**Strain along [0001] under uniaxial stress as a handle on the uniaxial stress of GaInS2 (P-6m2)**

In this exercise, the strain along [0001] under uniaxial stress is varied until the uniaxial stress of GaInS2 (P-6m2) lies within 0.1 GPa of 0.6 GPa. The uniaxial stress is calculated with SevenNet-l3i5+D3(BJ) in SevenNet. Runs can only be set up at the following settings: -3, -1.5, +1.5 and +3 %.

At -3 %, the first run gives -1.6 GPa.

So far the result is too low, and it is known that more stretching needs more tensile stress. The search therefore continues with -1.5 % and obtains -0.8 GPa.

From a linear estimate based on the last two runs, the target lies near +1.1 %. The closest setting we can use is +1.5 %, giving 0.6 GPa.

With this, the result is within the tolerance and we stop after three runs.